At what biaxial strain in the (001) plane does the volume per atom of InHgAsS3 (Cc) reach 26.744 Å³, to within 0.010 Å³? We answer this with PBE calculations in Quantum ESPRESSO. Calculations are available only at -0.75, 0, +0.75 and +1.5 %, so the answer has to be one of these settings.

A first calculation at 0 % yields 26.560 Å³. Because stretching a crystal usually gives it more volume and the current value is too low, the search moves to +0.75 %. The result there is 26.652 Å³.

A linear estimate based on the last two results gives about +1.50 %. The closest setting available is +1.5 %, and there the result is 26.744 Å³. Since this is within the tolerance of the target value, the search is complete after three runs.

The runs described above are listed below in the order in which they were carried out.

| strain (%) | volume per atom (Å³) |
|---|---|
| 0 | 26.560 |
| 0.75 | 26.652 |
| 1.5 | 26.744 |